This search goes through 12 crystals that contain copper, calculating one maximum zone-centre phonon frequency without LO shift at a time with SevenNet-0 in SevenNet, until one comes within 20.0 cm⁻¹ of 168.5 cm⁻¹.

For each candidate we already have the mean nearest-neighbour distance from previous calculations:

| candidate | structure | mean nearest-neighbour distance (Å) |
|---|---|---|
| RbMgCuF4 | P4/mmm | 2.1753 |
| MgCuO2 | P-6m2 | 2.0516 |
| Al5Ni4Cu | P4/m | 2.4963 |
| NiCuPdSb | Pmmm | 2.6666 |
| CoNi2Cu | Pmm2 | 2.4505 |
| MgNiCu | P3m1 | 2.5518 |
| AlCuW2O8 | P2 | 1.9074 |
| GaCuSe2 | I-42d | 2.4390 |
| InCu3O2 | Cmce | 1.9234 |
| CoCu | C2 | 2.4889 |
| ScCuSn2O6 | Amm2 | 2.0145 |
| CoCuMo2 | P4/mmm | 2.6076 |

Among crystals that contain copper, earlier results suggest that the maximum zone-centre phonon frequency without LO shift is mostly lower when the mean nearest-neighbour distance is larger. The search makes use of this trend.

For CoCu, the first candidate, the calculated maximum zone-centre phonon frequency without LO shift is 253.2 cm⁻¹. The value lies above the target. We therefore choose a crystal with a larger mean nearest-neighbour distance, namely CoCuMo2 (2.6076 Å), which gives 214.5 cm⁻¹. Too high. The next choice is NiCuPdSb, with a larger mean nearest-neighbour distance of 2.6666 Å, and it yields 180.5 cm⁻¹. That is close enough to 168.5 cm⁻¹, and the search among the crystals is complete.